## Crystals of space group C2/m: identification of a crystal with a specified transverse speed of sound

Target: a transverse speed of sound of 2.066 km/s within 0.100 km/s, among 13 crystals of space group C2/m. Each candidate was calculated individually with SevenNet-l3i5 using SevenNet. Known values of the mean atomic mass for the candidates are as follows.

\begin{tabular}{lr}
\hline
candidate & mean atomic mass (u) \\
\hline
NaZr2BiO6 & 51 \\
Cu2AgIr & 107 \\
MgAl4SnO8 & 27 \\
CuAu3Sn4 & 141 \\
Cs4KF5 & 67 \\
TaNbC2 & 74 \\
Al4CdSnO8 & 33 \\
TlAu7O4 & 137 \\
Sn5SeS4 & 80 \\
CoAu2Rh & 139 \\
ZnAl4SnO8 & 30 \\
HfTa3O8 & 71 \\
ScIn2Cu3O6 & 47 \\
\hline
\end{tabular}

The choice of candidates relied on earlier results for crystals of space group C2/m, in which the transverse speed of sound is mostly lower where the mean atomic mass is higher.

The calculation for HfTa3O8, taken first, yields 2.660 km/s. Since the value exceeds the target, Cu2AgIr was taken next because of its higher mean atomic mass of 107 u. The result is 2.000 km/s. With this result within the tolerance, the search is complete. It required two runs.